Locating a target formation energy within a set of crystals of space group P3m1 that contain selenium

The aim was to identify, among 9 crystals of space group P3m1 that contain selenium, a crystal whose formation energy is -0.1577 eV/atom to within 0.0300 eV/atom, with each candidate calculated in turn by PBEsol in ABINIT 10.8.3.

Table entries below give the mean nearest-neighbour distance of each candidate as known from earlier calculations.

| candidate | mean nearest-neighbour distance (Å) |
|---|---|
| MgCdSe2 | 2.5916 |
| ZnPbSe2 | 2.5591 |
| Hg2SeS | 2.5776 |
| Zn3CdSeS3 | 2.3604 |
| Hg2TeSe | 2.7022 |
| Mg2ZnCdSe4 | 2.5291 |
| MgZn3SeS3 | 2.3514 |
| Zn2Pb2TeSe2S | 2.5752 |
| Zn3HgSeS3 | 2.3626 |

Since earlier results for crystals of space group P3m1 that contain selenium show that a larger mean nearest-neighbour distance mostly goes with a higher formation energy, the candidates are chosen with this in mind.

1. A first calculation for Zn2Pb2TeSe2S gives -0.3827 eV/atom.
2. Being too low, this led us to a candidate with a larger mean nearest-neighbour distance, namely Hg2TeSe (2.7022 Å), for which the calculation gives -0.1468 eV/atom.

As this value agrees with -0.1577 eV/atom within the tolerance, this is the crystal sought, and the search ends here.